Among 13 films that contain gallium, the search looks for a surface energy of 1.567 J/m², allowing 0.040 J/m². Each candidate is calculated separately with PET-MAD-S 1.6+D3(BJ) in UPET. From earlier calculations, the mean nearest-neighbour distance is known for each candidate. The values are:

| candidate | crystal structure | film | mean nearest-neighbour distance (Å) |
|---|---|---|---|
| AlGa3P2N2(010) | Cm | 8.8 Å | 2.0042 |
| GaIn2As3(100) | Imm2 | 4.3 Å | 2.4739 |
| GaAgSe2(110) | I-42d | 6.4 Å | 2.4086 |
| Ga2InSbAs2(11-20) | P3m1 | 8.5 Å | 2.5166 |
| Al2GaAs2P(010) | Cm | 6.0 Å | 2.3718 |
| GaInN2(11-20) | P3m1 | 10.1 Å | 1.9566 |
| GaInSbAs(11-20) | R3m | 8.6 Å | 2.5286 |
| Al4GaAs5(100) | I-4 | 18.0 Å | 2.4539 |
| AlGa2InSb4(11-20) | P3m1 | 4.4 Å | 2.6318 |
| BaGa2As2(010) | P2_1/c | 20.2 Å | 2.6062 |
| Ga2AsP(110) | Pmc2_1 | 3.4 Å | 2.3185 |
| AlGa4P5(11-20) | R3m | 7.7 Å | 2.3253 |
| Al3GaAsP3(11-20) | R3m | 7.8 Å | 2.3389 |

Among films that contain gallium, a larger mean nearest-neighbour distance has mostly gone with a lower surface energy in earlier results. The search uses this as a guide.

The calculation for Al2GaAs2P(010) comes first and yields 1.036 J/m².

Below target, so the next candidate is AlGa3P2N2(010), with a smaller mean nearest-neighbour distance of 2.0042 Å. It gives 1.084 J/m².

This is too low, so the next candidate has a smaller mean nearest-neighbour distance: GaInN2(11-20), with 1.9566 Å. It gives 1.595 J/m².

With this result inside the tolerance, the crystal is identified and the search is complete after three runs.